To find the biaxial strain in its plane at which MoSeS (single layer) has a minimum direct gap of 1.37 eV, within 0.02 eV, a series of LDA calculations was run in FLEUR. The crystal structures used here had been relaxed beforehand with PBE. Runs can be performed at -1, 0, +1 and +2 %, and at no settings in between.

At 0 %, the first calculation gives a value of 1.57 eV.

The result exceeds the target, and one run is not enough to tell which way to go. At +2 %, the second run yields 1.38 eV.

This meets the target of 1.37 eV within the tolerance, so the search stops after two runs.